**Search over biaxial strain in the (0001) plane for a set mean nearest-neighbour distance of HgS (P6_3mc)**

Aim: find the biaxial strain in the (0001) plane at which HgS (P6_3mc) has a mean nearest-neighbour distance of 2.5222 Å (tolerance 0.0009 Å). Method: PBEsol+D3(BJ), run in Quantum ESPRESSO 7.5. Possible settings for the runs: 0, +0.75, +1.5 and +2.25 % only.

At +1.5 % the result is 2.5323 Å. The result is too high, and stretching a crystal usually moves its atoms apart. Moved to 0 % accordingly, which gives 2.5219 Å. Target reached: 0 % gives 2.5219 Å. Search finished after two runs.